## A search among crystals of space group Pmmm for a chosen Young's modulus

The task is to identify, from 9 crystals of space group Pmmm, a crystal whose Young's modulus equals 129.86 GPa within 10.00 GPa. I proceed candidate by candidate, calculating the Young's modulus with PET-MAD-S 1.6 in UPET 0.3.1.

From earlier calculations, the mean nearest-neighbour distance of each candidate is already known. I list these values in the following table.

```
candidate  mean nearest-neighbour distance (Å)
TaNbSiGe                                 2.608
CsGeI2Br                                 3.119
TiVGe2                                   2.590
CsKCa2Sb2                                3.352
CsKCa2As2                                3.163
ZrTa3C4                                  2.241
ZnAl6Pd                                  2.715
CsKCa2P2                                 3.094
MgAl3B8                                  1.936
```

For crystals of space group Pmmm, previous results indicate that the Young's modulus is mostly lower when the mean nearest-neighbour distance is larger. This tells me which candidate to take next.

I began with MgAl3B8, for which the Young's modulus comes out as 305.19 GPa. This is too high, so I turned to a crystal with a larger mean nearest-neighbour distance: TiVGe2, whose mean nearest-neighbour distance is 2.590 Å. It gives 129.77 GPa. That matches the target of 129.86 GPa, and the search among the crystals is complete.